**Finding a crystal with a set maximum atomic spin moment among crystals of the NiAs type**

This section searches 9 crystals of the NiAs type for a maximum atomic spin moment of 3.5 μB, within 0.1 μB. Each candidate is calculated in turn with PBE in GPAW 26.7.0.

The following table gives the mean nearest-neighbour distance of each candidate. The values come from earlier calculations.

```
candidate  mean nearest-neighbour distance (Å)
MnP                                       2.35
MnSe                                      2.67
AlCo                                      2.49
CrSb                                      2.74
MnBi                                      2.87
MnS                                       2.53
FeGe                                      2.45
VSe                                       2.61
CrAs                                      2.53
```

For crystals of the NiAs type, earlier results link mean nearest-neighbour distance and maximum atomic spin moment. A higher value of one mostly comes with a higher value of the other. The choice of candidates follows this.

The first run is for CrSb. It gives 2.7 μB. The value is below the target. The next candidate should have a larger mean nearest-neighbour distance. MnBi has 2.87 Å, and it gives 3.4 μB. The tolerance is met. The search ends after two runs.